Finding the biaxial strain in the (010) plane that gives YTaO4 (P2_1) a chosen density

At what biaxial strain in the (010) plane does the density of YTaO4 (P2_1) reach 7.70 g/cm³, within 0.01 g/cm³? Calculations with PBE in VASP 6.6.1 answer this. Runs are possible only at -1, -0.5, 0, +0.5 and +1 %.

A first calculation at 0 % gives 7.60 g/cm³.

So far the result is too low. We know that stretching a crystal usually lowers its density. That points to -1 %, which gives 7.70 g/cm³.

That is within the tolerance, so no further run is needed. Total: two runs.